At which pressure does the band gap of Rb2SnBr6 (Fm-3m) reach 0.80 eV, within 0.02 eV? We answer this with optB86b-vdW calculations in VASP. A relaxation with PBEsol precedes these calculations and supplies the crystal structures. For this question, the workflow performs runs at 0, 1, 2, 3 and 4 GPa and at no intermediate setting.

Starting at 0 GPa, the calculation gives 1.13 eV. An extreme setting gives the first value, and that value is too high. The search therefore continues on the one remaining side with 1 GPa, which returns 0.97 eV. A straight line through the two latest results meets the target near 2.1 GPa, so the next run uses 2 GPa and returns 0.87 eV. A straight line through the last two runs reaches the target at about 2.7 GPa. The nearest available setting is 3 GPa, which gives 0.79 eV. That is within the tolerance, which ends the search after four runs.